### Finding the strain along [111] under uniaxial stress that gives Mg2Si (antifluorite) a chosen uniaxial stress

We seek the strain along [111] under uniaxial stress at which Mg2Si (antifluorite) has a uniaxial stress of -2.1 GPa, to within 0.3 GPa, and we use r2SCAN in VASP to find it. The calculations cover only the settings -2.4, -1.2, +1.2 and +2.4 %.

We start the search at -2.4 %, which gives -3.0 GPa. The value so far is too low. Since more stretching needs more tensile stress, the next run moves to +1.2 %, which gives 1.4 GPa. The last two runs, joined by a straight line, point to roughly -1.7 %. We choose -1.2 %, the nearest available setting, and find -1.5 GPa. The search ends without a setting inside the tolerance. The results for -2.4 % and -1.2 %, which are adjacent, bracket the target -2.1 GPa. Of these, -1.2 % comes closest and gives -1.5 GPa. Interpolating linearly between them yields about -1.7 % for the target.